Screening bromine-doped crystals for a given substitution energy

Among 9 bromine-doped crystals, one is sought whose substitution energy equals -0.33 eV within 0.05 eV. Each candidate is calculated in turn with LDA in CP2K.

For each candidate, the distance to the site's neighbours has already been calculated. These values are given in the table that follows.

<table>
<tr><th>candidate</th><th>crystal structure</th><th>defect</th><th>mean distance to neighbours (Å)</th></tr>
<tr><td>BiSbTe2Se</td><td>R3m</td><td>Br-doped, cell of 30 atoms</td><td>3.068</td></tr>
<tr><td>ZrMo3Te8</td><td>Pm</td><td>Br-doped, cell of 24 atoms</td><td>2.762</td></tr>
<tr><td>Cu3TeS3Cl</td><td>R3m</td><td>Br-doped, cell of 32 atoms</td><td>2.545</td></tr>
<tr><td>TiMoSe2S2</td><td>P3m1</td><td>Br-doped, cell of 24 atoms</td><td>2.597</td></tr>
<tr><td>Bi2Sb4Te9</td><td>Cm</td><td>Br-doped, cell of 30 atoms</td><td>3.221</td></tr>
<tr><td>CuAsS</td><td>Pnma</td><td>Br-doped, cell of 24 atoms</td><td>2.581</td></tr>
<tr><td>TiSnS4</td><td>P-3m1</td><td>Br-doped, −1.2% biaxial strain in the (0001) plane, cell of 24 atoms</td><td>2.656</td></tr>
<tr><td>ZnSnP2</td><td>I-42d</td><td>Br-doped, cell of 32 atoms</td><td>2.745</td></tr>
<tr><td>Sb2Te2Se</td><td>P-1</td><td>Br-doped, cell of 30 atoms</td><td>3.135</td></tr>
</table>

In earlier results for bromine-doped crystals, those with a larger distance to the site's neighbours mostly had a lower substitution energy. The search relies on this trend when choosing candidates.

The search begins with Br-doped ZrMo3Te8, and the calculation gives -0.49 eV.

The value falls short of the target. The next choice is Br-doped TiSnS4, which has a smaller distance to the site's neighbours of 2.656 Å, and the calculation gives -0.57 eV.

The calculation for Br-doped TiSnS4 does not follow the expected trend and takes the result further from the target. This indicates that more than the distance to the site's neighbours is involved, and the search carries on. Since the result is below the target, a crystal with a smaller distance to the site's neighbours is chosen next. This is Br-doped CuAsS, whose distance to the site's neighbours is 2.581 Å, and its result is 0.68 eV.

A straight line fitted to the previous two results reaches the target at a distance to the site's neighbours of about 2.642 Å. Of those not yet calculated, Br-doped TiMoSe2S2 (2.597 Å) comes nearest and yields -0.35 eV.

That result is within the tolerance, so this is the crystal that was sought.